Looking through crystals that contain titanium for a crystal with a given formation energy

The task is to find, among 14 crystals that contain titanium, a crystal with a formation energy of -0.8407 eV/atom, within 0.1000 eV/atom. Each candidate is calculated in turn with PBEsol in VASP.

The table below lists the mean nearest-neighbour distance for every candidate, taken from earlier calculations.

| candidate | structure | mean nearest-neighbour distance (Å) |
|---|---|---|
| HfTi2MoO8 | C222 | 1.97 |
| Ti3AlB | Pm-3m | 2.29 |
| TiW3Si8 | Immm | 2.60 |
| Ti3PbB | Pm-3m | 2.33 |
| Zr3HfTiN5 | Cm | 2.21 |
| HfTi3N4 | Cmmm | 2.13 |
| HfTiSi2Ge2 | P2 | 2.59 |
| HfTiAg3 | P4mm | 2.81 |
| HfTi2VO8 | P-4m2 | 1.95 |
| Zr2TiC3 | P-3m1 | 2.26 |
| ZrTiC2 | P4/nmm | 2.16 |
| CsRbTiI3Br3 | C2 | 2.87 |
| Ti3W | Fm-3m | 2.74 |
| TiAl2Pt3 | P-3m1 | 2.59 |

We let earlier results for crystals that contain titanium guide the choice. In those, the ones with a larger mean nearest-neighbour distance mostly have a higher formation energy.

For Ti3AlB, the first candidate, we obtain -0.3977 eV/atom. Since the result is above the target, we pick a crystal with a smaller mean nearest-neighbour distance, namely ZrTiC2 (2.16 Å). It gives -0.8467 eV/atom. This is close enough, so the search ends with this crystal after two runs.